The aim is to find, among 10 point defects in crystals that contain oxygen, one with a defect formation energy of 5.9 eV, within 0.3 eV. Candidates are calculated one at a time with LDA in Quantum ESPRESSO 7.5. Earlier calculations give the outward shift of the neighbours for each candidate, as listed below.

```
candidate  crystal structure                                                                         defect  mean outward shift of neighbours (Å)
NbBO4               I4_1/amd                                                    O vacancy, cell of 35 atoms                                  0.14
ZrHfO4                    Pc                                            Hf-on-Zr antisite, cell of 24 atoms                                 -0.01
AlGaIn2O6              P-6m2                                            Ga-on-In antisite, cell of 30 atoms                                 -0.13
ZrHfSi2O8              I-4m2                              Hf-on-Si antisite (site 2 of 2), cell of 36 atoms                                  0.20
MgGaInO4                 R3m                                            In-on-Ga antisite, cell of 28 atoms                                  0.12
SnSiO4                  Cmmm                                                   Si vacancy, cell of 23 atoms                                  0.20
Mg2ZnO3                P-3m1  Mg-on-Zn antisite, +1.2% biaxial strain in the (0001) plane, cell of 24 atoms                                 -0.02
Zr3HfO8                 Pmm2                                      O vacancy (site 6 of 6), cell of 23 atoms                                 -0.05
ScZnInO4                 R3m                            O vacancy (next to 3 In and 1 Zn), cell of 27 atoms                                 -0.10
MgZnO2                  R-3m                                                   Mg vacancy, cell of 27 atoms                                  0.18
```

The choice is guided by earlier results for point defects in crystals that contain oxygen: those with a larger outward shift of the neighbours mostly have a higher defect formation energy. First, the Mg vacancy in MgZnO2 is calculated, giving 7.5 eV. Since the result is too high, the O vacancy in NbBO4 is chosen for its smaller outward shift of the neighbours (0.14 Å). It gives 5.8 eV. The search is complete, since this crystal's result is within the tolerance.